Target: band gap of 0.55 eV ± 0.08 eV among 13 crystals that contain magnesium. Candidates are calculated one by one with PBE in the unnamed code.

The table lists the mean nearest-neighbour distance of each candidate, taken from earlier calculations.

```
candidate           mean nearest-neighbour distance (Å)
MgTl2As2 (R-3m)                                    2.85
MgAg3 (P6_3/mmc)                                   2.94
Mg2WGeO6 (R3)                                      1.99
Mg3Sb2 (Pn-3m)                                     2.89
Li2MgCdAg4 (R-3m)                                  2.82
Mg4Cu4AsP3 (P-43m)                                 2.54
Mg4Hg3O7 (R-3m)                                    2.25
Mg2SiGeO6 (R3)                                     1.87
Mg6TeSe5 (P3m1)                                    2.61
MgHgTeSe (P3m1)                                    2.72
MgScTlAg (F-43m)                                   3.02
CaMgHf2P4 (P4/mmm)                                 2.67
Mg2ZnGeO4 (R3m)                                    2.17
```

For crystals that contain magnesium, earlier results link mean nearest-neighbour distance and band gap: where the mean nearest-neighbour distance is larger, the band gap is mostly smaller. This sets the order of the search. Run 1, MgAg3: 0.00 eV. Too low, so a crystal with a smaller mean nearest-neighbour distance is next: Li2MgCdAg4 (mean nearest-neighbour distance 2.82 Å). It gives 0.00 eV. The result is too low. Moving to a smaller mean nearest-neighbour distance, CaMgHf2P4 at 2.67 Å gives 0.00 eV. Too low. Mg4Cu4AsP3, whose mean nearest-neighbour distance is 2.54 Å, is smaller in mean nearest-neighbour distance and gives 0.50 eV. The result is close enough to 0.55 eV, and the search ends with this crystal.